For BaCaTi2O6 (P4/mmm), we vary the pressure until the volume per atom matches 11.656 Å³ within 0.030 Å³. All runs use r2SCAN in VASP 6.6.1. The available settings are limited to 0, 4, 8 and 12 GPa.

At 0 GPa, the first calculation yields 12.125 Å³. So far the result is too high. From physics, pressure lowers the volume per atom. This points to 4 GPa, and the run gives 11.878 Å³. A straight line through the last two runs reaches the target at about 7.6 GPa. The nearest available setting is 8 GPa, which gives 11.655 Å³. The search therefore ends after three runs, since the result falls within the tolerance.

The table that follows gives each run described above, in chronological order.

```
pressure (GPa)	volume per atom (Å³)
0	12.125
4	11.878
8	11.655
```